Identifying a crystal with the target formation energy among crystals that contain tantalum

Among 14 crystals that contain tantalum, we look for one with a formation energy of −2.826 eV/atom within 0.100 eV/atom, calculating candidates one at a time with PBE in Quantum ESPRESSO.

Each candidate's mean atomic mass, already known, is listed in the table.

| candidate | mean atomic mass (u) |
|---|---|
| TaW5N6 (Cm) | 98.68 |
| TaV2MoP4 (P-6m2) | 62.84 |
| TaNbN2 (P3m1) | 75.47 |
| Zr3Ta3Sb4 (Amm2) | 130.36 |
| TiTaO4 (P2_1/c) | 48.80 |
| TiTa3VC5 (I4mm) | 70.17 |
| TaNbAsP (P3m1) | 94.94 |
| SrLi2TaNbO7 (I4mm) | 40.61 |
| TaMoN2 (Imm2) | 76.23 |
| ScTaPb2O6 (P4/mmm) | 73.63 |
| TaNbC2 (Cm) | 74.47 |
| Ta3VMoC5 (R3m) | 74.98 |
| TaW5 (Cmmm) | 183.36 |
| Ta3Sb (Pm-3n) | 166.15 |

The choice uses the trend found earlier for crystals that contain tantalum: a higher mean atomic mass mostly comes with a higher formation energy.

1. The first candidate, TaNbN2, gives −0.783 eV/atom.
2. A lower mean atomic mass should lower the result, so SrLi2TaNbO7 (40.61 u) is calculated next, giving −2.751 eV/atom.

It is thus the crystal sought, identified after two runs.